VRuO4 (Cmmm): setting the density by biaxial strain in the (001) plane

At which biaxial strain in the (001) plane does the density of VRuO4 (Cmmm) reach 6.13 g/cm³, within 0.01 g/cm³? Calculations with PBEsol in Quantum ESPRESSO answer this. Runs are possible only at -1.5, 0, +1.5 and +3 %.

With 0 % as the starting point, the value is 6.05 g/cm³. Next is -1.5 %, chosen because stretching a crystal usually lowers its density and the value so far is too low. It gives 6.13 g/cm³. This falls within the tolerance, so the search for 6.13 g/cm³ ends with two runs.